This search runs through 13 crystals that contain zinc to find a band gap of 1.91 eV, allowing 0.10 eV. Calculations with GLLB-SC in GPAW are done for one crystal at a time. The crystal structures were relaxed beforehand with r2SCAN.

The candidates and their known mean atomic masses are listed here.

| candidate | structure | mean atomic mass (u) |
|---|---|---|
| BaZnAsF | P4/nmm | 74 |
| ZnCd2Se3 | I-4m2 | 88 |
| Zn3CdSe4 | P-43m | 78 |
| ZnCdTe2 | Cm | 108 |
| Zn6P3I2Br | P31m | 68 |
| ZnSiCl6 | R-3 | 38 |
| Mg2ZnCdSeS3 | Cm | 50 |
| ZnSe | zinc blende | 72 |
| ZnCd5SeS5 | Cm | 72 |
| ZnCd3Te2Se2 | Amm2 | 102 |
| Zn2SnO4 | Imma | 45 |
| Zn2CdO3 | Cmc2_1 | 49 |
| MgZn4Hg3S8 | R3m | 72 |

Among crystals that contain zinc, a higher mean atomic mass has mostly gone with a smaller band gap in earlier results. The choice of candidates follows this. The search starts with ZnCdTe2, which gives 1.51 eV. This is too low, so a crystal with a lower mean atomic mass is next: ZnCd3Te2Se2, with 102 u. It gives 1.07 eV. Contrary to the expected tendency, ZnCd3Te2Se2 lies further from the target than before. The mean atomic mass alone does not decide the outcome, and the search goes on. To raise the value, a candidate with a lower mean atomic mass is taken: ZnCd2Se3, at 88 u. The result is 1.53 eV. Since the value is too low, the search moves to a lower mean atomic mass. Zn3CdSe4, with 78 u, gives 1.96 eV. This crystal is the one sought, and the search ends.